# Ni2PdPtGe4 (Pm): adjusting biaxial strain in the (001) plane to reach a given volume per atom

Using MACE at the MACE-MPA-0 level, we searched for the biaxial strain in the (001) plane giving Ni2PdPtGe4 (Pm) a volume per atom of 15.54 Å³, within 0.01 Å³. We can carry out calculations at 0, +0.75, +1.5 and +2.25 %, and at no other settings.

The run at 0 % comes out at 15.29 Å³. The current value is too low. As stretching a crystal usually gives it more volume, +0.75 % is the sensible next step, and it gives 15.38 Å³. The last two points, joined by a straight line, meet the target at about +2.08 %. We used +2.25 %, the nearest setting, which gives 15.54 Å³. That meets the tolerance, and the search finishes after three runs.